Problem: find the biaxial strain in the (0001) plane for which the density of InHg (R-3m) is 9.43 g/cm³, within 0.01 g/cm³. Method: calculations with PBE, carried out in CP2K 2026.2. We are restricted to runs at 0, +1, +2 and +3 %.

Starting at 0 %, we obtain 9.52 g/cm³. It is known that stretching a crystal usually lowers its density. Since the value so far is too high, this points the search toward +2 %, and that setting gives 9.35 g/cm³. A straight line through the last two runs reaches the target at about +1.1 %. The nearest available setting is +1 %, which gives 9.43 g/cm³. This is within the tolerance of the target, so the search ends here.